Let's find which of 10 crystals of two elements reaches a band gap of 1.43 eV, within 0.06 eV. The band gap of each candidate comes from LDA in ABINIT 10.8.3, one at a time. The structures weren't relaxed again. They had been relaxed with PBEsol before.

For each candidate the mean atomic mass is already available, as listed below.

| candidate | mean atomic mass (u) |
|---|---|
| BP (zinc blende) | 20.89 |
| NbAs (rock salt) | 83.91 |
| TlBi (CsCl type) | 206.68 |
| AlSb (wurtzite) | 74.37 |
| MgH2 (Pbcn) | 8.77 |
| GaPd (P2_13) | 88.07 |
| Zr3N4 (I-43d) | 47.10 |
| NiSi2 (fluorite) | 38.29 |
| GaRh (P2_13) | 86.32 |
| HfSe2 (P2_1/c) | 112.14 |

The choice is guided by earlier results for crystals of two elements, in which a higher mean atomic mass mostly came with a smaller band gap. Let's begin with GaRh. Its band gap is 0.00 eV. The result is below the target, so we pick a crystal with a lower mean atomic mass, namely MgH2 at 8.77 u, and get 3.28 eV. A straight line through the last two results puts the target at a mean atomic mass of about 52.51 u. Of the crystals left, Zr3N4 comes nearest with 47.10 u, and it gives 1.43 eV. This result falls within the tolerance, which makes this crystal the one being looked for.